This search looks for the number of layers that brings the ionisation energy of WSe2 (P6_3/mmc) to 4.91 eV, with a tolerance of 0.01 eV, using LDA calculations run in PySCF. The geometries were taken from an earlier relaxation with rVV10. The calculations are restricted to the following settings: 1, 2, 3 and 5 layers.

Starting at 1 layer, we obtain 5.11 eV. With the first run at the extreme setting and its value too high, there is no room to move outward. The search proceeds with 2 layers and obtains 5.00 eV. The direction was right and the step too short. A run further on, at 3 layers, gives 4.91 eV. This lies within the tolerance, which completes the search.